One candidate at a time, r2SCAN calculations in VASP give the mean nearest-neighbour distance of 10 crystals that contain silicon, with the aim of reaching 2.5909 Å within 0.0300 Å. The table below gives the known mean atomic mass of each candidate.

```
candidate   structure  mean atomic mass (u)
TaSi2          P6/mmm                    79
WSiGe            Cmmm                    95
Ti2CoPtSi4         Pm                    58
Ti3Co2Si3        Cmcm                    43
HfSi2N4        P2_1/m                    42
Ti2SiGeO8        C2/m                    27
Si5Ge           P-3m1                    36
Si3Ge2           C2/m                    46
Ni4SiGe          Pmmn                    56
VWSi3Ge            Cm                    65
```

For crystals that contain silicon, earlier results indicate that the mean atomic mass and the mean nearest-neighbour distance tend to rise together: a higher mean atomic mass mostly means a larger mean nearest-neighbour distance. The choice of candidates follows this.

For the first candidate, Ti3Co2Si3, the calculated mean nearest-neighbour distance is 2.3539 Å. The result lies below the target. The next candidate therefore has a higher mean atomic mass: Ti2CoPtSi4, at 58 u, which gives 2.4181 Å. With the value too low, a candidate with a higher mean atomic mass follows. VWSi3Ge, whose mean atomic mass is 65 u, gives 2.5812 Å. The crystal therefore meets the condition, and no further candidates need to be checked.